Here the biaxial strain in the (001) plane is varied until the minimum direct gap of SiO2 (rutile) lies within 0.02 eV of 7.95 eV. Every run uses G0W0@PBE and the program VASP 6.6.1. It should be borne in mind that the atomic positions and cell shapes come from a prior relaxation with PBEsol. Runs are available at 0, +0.8, +1.6 and +2.4 % only, so the answer must be sought among these settings.

At 0 % the calculation gives 8.24 eV. The opening run, at an extreme setting, gave too high a value. That leaves settings on a single side. Next is +0.8 %, with a result of 8.09 eV. A linear estimate from the last two runs puts the target at roughly +1.55 %. The nearest setting we can use is +1.6 %, and there the result is 7.95 eV. The value is now close enough to 7.95 eV, and no further runs are needed.